**Searching crystals of four elements for a given shear modulus**

Target: a shear modulus of 34.08 GPa, within 3.00 GPa. Candidates: 11 crystals of four elements. Each is calculated in turn with PET-MAD-S 1.6, using UPET.

Earlier calculations give the volume per atom of each candidate:

```
candidate    structure  volume per atom (Å³)
Sc6GaInN8           C2                 11.27
Sc2Sb2Te5Se         Pm                 31.02
Cd2Ge2AsP3          C2                 23.14
MgCdSn2O6           R3                 12.07
VInPb2O6          Amm2                 14.30
In4AsP2N           R3m                 23.59
Zn2Cd2TeSe3       Pmm2                 27.06
AlGaIn2N4           Pm                 13.15
Ti2TaNbSi4        Pmm2                 15.24
SrTa2NbC6           Cm                 12.45
TiRuWC           P-6m2                 12.64
```

Since earlier results for crystals of four elements mostly pair a larger volume per atom with a lower shear modulus, the search is guided by the volume per atom.

1. For MgCdSn2O6, the first candidate, the shear modulus is 66.58 GPa.
2. Too high, so next a crystal with a larger volume per atom: Ti2TaNbSi4, at 15.24 Å³. It gives 66.57 GPa.
3. Since the value is too high, the next candidate has a larger volume per atom: In4AsP2N, with 23.59 Å³. Result: 30.76 GPa.
4. By a straight line through the last two points, the target lies near a volume per atom of 22.82 Å³. Cd2Ge2AsP3, with 23.14 Å³, comes closest and gives 33.21 GPa.

This crystal meets the target 34.08 GPa, and the search ends.